We want to find the pressure at which ZnCdW2O8 (P2) has a lattice parameter a of 4.7033 Å, to within 0.0080 Å. The calculations are done with PBEsol in SIESTA. The runs can only be carried out at the following settings: 0, 5, 10 and 20 GPa.

The starting point is 0 GPa, with a result of 4.8508 Å. Known from physics: pressure usually shortens the lattice parameters. With the current value too high, the search moves to 5 GPa and obtains 4.8008 Å.

A straight line through the last two runs reaches the target at about 14.8 GPa. The nearest available setting is 10 GPa, which gives 4.7580 Å. Drawing a straight line through the last two results, we expect the target near 16.4 GPa. The closest setting we can use is 20 GPa. It gives 4.6999 Å. This lies within the tolerance around the target of 4.7033 Å, so the search ends after four runs.